Using Quantum ESPRESSO with PBE, the band gap is calculated for one of 12 crystals that contain bromine after another, until one comes within 0.10 eV of 1.03 eV.

The mean nearest-neighbour distance of each candidate comes from earlier calculations and is collected in the following table.

| candidate | mean nearest-neighbour distance (Å) |
|---|---|
| CsCaBr3 (cubic perovskite) | 3.1213 |
| K2In2IBr2Cl (P4mm) | 3.2663 |
| Pb2SbBr (P4/mmm) | 3.1793 |
| Cs2Au2Br3Cl3 (Fmm2) | 2.7081 |
| Cs8BaPbBr12 (R-3) | 3.3467 |
| K2PtBr6 (Fm-3m) | 2.7740 |
| Ba2BrN (R-3m) | 2.9854 |
| CsBr (rock salt) | 3.6933 |
| LiNiBrO6 (P312) | 1.8728 |
| KScBr4 (Cmmm) | 2.7474 |
| Rb3BrCl2 (P-3m1) | 3.4737 |
| CuTe2Br (P2_1/c) | 2.5251 |

Earlier results for crystals that contain bromine show that those with a larger mean nearest-neighbour distance mostly have a larger band gap, which helps guide the choice.

Starting with CuTe2Br, the calculation gives 0.73 eV. That is below the target. Next comes Cs2Au2Br3Cl3, with a larger mean nearest-neighbour distance of 2.7081 Å, and it gives 0.88 eV. A linear estimate from the last two results points to a mean nearest-neighbour distance of about 2.8911 Å. Ba2BrN, at 2.9854 Å, is the nearest of those left, and its result is 1.15 eV. The last two results, joined by a straight line, suggest a mean nearest-neighbour distance of about 2.8622 Å. Next is therefore K2PtBr6, at 2.7740 Å, the nearest remaining candidate, giving 1.12 eV. This is the crystal that was being looked for, so the search ends here.